Our task is to find the share of Bi replaced by Sb at which BiI3 (R-3) has a density of 5.163 g/cm³, within 0.030 g/cm³. Calculations with PBE+D3(BJ), run in GPAW, will answer it. The choice is restricted to 0, 25, 50, 75 and 100 %, since these are the only settings at which a run can be made.

The first run, at 50 %, gives 5.489 g/cm³. The value is too high, but from one run we cannot tell the direction. So we try 0 %, which gives 5.799 g/cm³. The last step went the wrong way, so we turn to 75 %, on the other side. This gives 5.331 g/cm³. We moved in the right direction, but too little. The next run, further on at 100 %, gives 5.169 g/cm³. This is within the tolerance, and the search ends here after four runs.